The aim is to find the share of V replaced by Zn at which the density of ZrV2 (cubic Laves) reaches 6.74 g/cm³, within 0.03 g/cm³. Calculations with PET-OMat-S in UPET 0.3.1 answer this. Each calculation must use one of the settings 0, 25, 50, 75 and 100 %. Settings outside this list are not available.

The initial setting is 50 %. It gives 6.81 g/cm³. This value is too high. A single run does not show which way to go, so a second run is made at 75 %. It gives 6.99 g/cm³. The last step went the wrong way. The next run is at 25 %, on the other side. It gives 6.66 g/cm³. The target of 6.74 g/cm³ is not reached within the tolerance by any available setting. It lies between the results for 25 % and 50 %, which are neighbours in the range. The result for 50 % is nearer, at 6.81 g/cm³. A linear estimate puts the target at about 38 %.